We search for the biaxial strain in the (001) plane that brings the in-plane stress of AlGa5N6 (Cm) to 2.3 GPa within 0.5 GPa, using PET-OMAD-S in UPET 0.3.1. Runs are available at -1.6, -0.8, +0.8 and +1.6 % and at no other setting.

Our first run uses +1.6 % and returns 5.1 GPa. With the value too high, the study turns to the side that the physics favours, because more stretching needs more tensile stress. It runs -0.8 % and obtains -2.8 GPa.

Drawing a straight line through the last two results places the target near +0.75 %. We take +0.8 %, the nearest setting we can use, and obtain 2.6 GPa. This is within the tolerance, so the search ends.